One candidate at a time, the maximum zone-centre phonon frequency without LO shift of 11 crystals of space group R3m is calculated with PET-OMat-S in UPET 0.3.1 until one comes to 430.6 cm⁻¹ within 20.0 cm⁻¹.

For each candidate, the bulk modulus from earlier calculations is as follows.

```
candidate    bulk modulus (GPa)
AlGa2BSb4                 52.69
Sc2AlGaN4                202.89
ZnInAsTe                  44.16
CaSiGe                    53.08
Al2SbAs                   56.69
NaTiNCl                   68.04
TiCrCN                   214.76
InAu2BiSb2                60.22
Ga4SbAs2P                 55.74
Al2Ga3As2P3               71.03
InCu2BiSb2                54.22
```

Among crystals of space group R3m, a higher bulk modulus has mostly gone with a higher maximum zone-centre phonon frequency without LO shift in earlier results. The choice follows this.

Starting with InAu2BiSb2, the calculated maximum zone-centre phonon frequency without LO shift is 118.1 cm⁻¹. As the value is below the target, Sc2AlGaN4 is chosen next for its higher bulk modulus of 202.89 GPa. It yields 695.7 cm⁻¹. The last result is too high, so a crystal with a lower bulk modulus comes next: Al2Ga3As2P3, at 71.03 GPa. It gives 435.3 cm⁻¹. Close enough to 430.6 cm⁻¹, so this crystal is the one looked for.